For In2O3 (R-3c), the share of In replaced by Al is varied until the lattice parameter a equals 5.372 Å within 0.040 Å. All runs use PBE in GPAW. No settings other than 0, 25, 50, 75 and 100 % are available for runs.

First, 0 % is tried, giving 5.566 Å. The result from the first run, made at one end of the settings, is too high. The search is thus confined to one side, and 50 % follows. The value obtained is 5.199 Å. A linear estimate from the last two runs puts the target near 26 %. The closest setting available is 25 %, which gives 5.384 Å. The target is reached within the tolerance, and the search is stopped.